## A crystal of specified ionisation energy from films that contain silicon

HSE06@PBE calculations in GPAW 26.7.0, one candidate at a time, seek an ionisation energy of 5.25 eV (within 0.10 eV) among 10 films that contain silicon. Structures had been relaxed with PBEsol before these calculations. Earlier calculations give the following values of band gap for the candidates:

| candidate | crystal structure | film | band gap (eV) |
|---|---|---|---|
| HfSiC2(11-20) | R3m | 8.2 Å | 1.47 |
| Li4SiGeO6(010) | Cm | 14.2 Å | 5.96 |
| Y2HfSiO7(010) | Cm | 4.6 Å | 4.72 |
| Si5Ge(100) | I-4m2 | 5.8 Å, H-capped | 2.19 |
| ZrSiN2F2(010) | Fdd2 | 9.8 Å | 4.23 |
| SiGeN2O(010) | Cc | 8.5 Å | 3.77 |
| LiSiNO(100) | Pca2_1 | 5.2 Å | 4.81 |
| Si6Sb2N4O3(010) | – | 8 Å, Sb at the surface | 2.18 |
| HfSiO4(110) | F-43m | 11.6 Å | 2.63 |
| Mg2HgSi3N6(110) | – | 10 Å, Hg at the surface | 3.36 |

For films that contain silicon, earlier results link a larger band gap mostly to a higher ionisation energy. The search uses this to choose candidates.

Starting with SiGeN2O(010) gives 7.48 eV.

Since the value is too high, the search moves to a smaller band gap: Si6Sb2N4O3(010) (2.18 eV), giving 4.55 eV.

A linear estimate from the last two results places the target near a band gap of 2.56 eV. The closest remaining candidate is HfSiO4(110), at 2.63 eV, giving 6.80 eV.

A straight line through the last two points calls for a band gap of about 2.32 eV. Si5Ge(100), whose band gap is 2.19 eV, comes nearest and gives 5.19 eV.

The value falls inside the tolerance, so the search stops with this crystal.